Objective: a mean nearest-neighbour distance of 2.6541 Å ± 0.0300 Å among 11 crystals of space group P-3m1. Method: CHGNet 0.3.0 in the chgnet package, one candidate per run. For guidance, the mean atomic mass of each candidate is known and tabulated here.

| candidate | mean atomic mass (u) |
|---|---|
| Sr2MnGeO6 | 39.9 |
| Sr2MnSnO6 | 44.5 |
| HfSiO4 | 45.1 |
| CaZn2As2 | 64.1 |
| Ga2InN3 | 49.4 |
| K3ScV2O8 | 28.0 |
| Cs2SnF6 | 55.4 |
| CaCd2As2 | 82.9 |
| Ta2NbO6 | 61.2 |
| ZnCd5O6 | 60.3 |
| Li2ZnO2 | 22.3 |

Earlier results for crystals of space group P-3m1 show that those with a higher mean atomic mass mostly have a larger mean nearest-neighbour distance. This guides the choice of candidates. Run 1: Ga2InN3, 2.1875 Å. The value falls short of the target. Next is CaCd2As2, which has a higher mean atomic mass (82.9 u). Result: 2.8174 Å. Too high. Moving to a lower mean atomic mass, CaZn2As2 (64.1 u) is calculated and yields 2.6367 Å. The search ends here with this crystal. Total: three runs.